**The biaxial strain in the (0001) plane at which Ga6In6TeSe9S2 (P31m) reaches a chosen volume per atom**

At which biaxial strain in the (0001) plane does the volume per atom of Ga6In6TeSe9S2 (P31m) come to 27.47 Å³, within 0.06 Å³? This is determined here with PBE+D3(BJ) calculations carried out in GPAW 26.7.0. Runs can be carried out only at 0, +1.2, +2.4 and +3.6 %, so the answer has to be found among these settings.

The first calculation, at 0 %, gives 27.05 Å³. So far the value is too low. Since stretching a crystal usually gives it more volume, the next setting should lie on the side that corrects this, and +1.2 % was chosen. It gave 27.51 Å³. The value now agrees with the target of 27.47 Å³ within the tolerance, and the search is complete after two runs. If the results are interpolated, the setting for exactly 27.47 Å³ comes out at roughly +1.10 %.